This search looked for the biaxial strain in the (001) plane that brought the volume per atom of Ti5NiPd2Si8 (Pm) to 13.815 Å³, with a tolerance of 0.030 Å³, using PBEsol in VASP. The set of settings at which runs could be made was restricted to -2, -1, 0, +1 and +2 %.

At 0 %, the first run gave 14.117 Å³. The current value was too high, and stretching a crystal usually gives it more volume. Accordingly, −2 % was chosen as the next setting. Its run gave 13.796 Å³. This met the tolerance, and no further runs were needed. In total, two runs were made. Between the runs made, the value of exactly 13.815 Å³ corresponded to about −1.88 %.